# The biaxial strain in the (110) plane at which Si3N4 (I-43d) reaches a target minimum direct gap

At which biaxial strain in the (110) plane does the minimum direct gap of Si3N4 (I-43d) come to 3.875 eV? We accept results within 0.020 eV. The calculations use PBEsol in VASP. Only the following settings are possible for the runs: -4.5, -3, -1.5 and 0 %.

The first run is at -4.5 %. It gives 3.662 eV. The search started at one end of the range, and the result was too low. That leaves only the settings on one side. I chose -1.5 % for the next run. The result was 4.020 eV.

The last two runs give a linear estimate of about -2.7 %. The nearest available setting is -3 %. It gives 3.862 eV. This is within the tolerance, and the search is finished.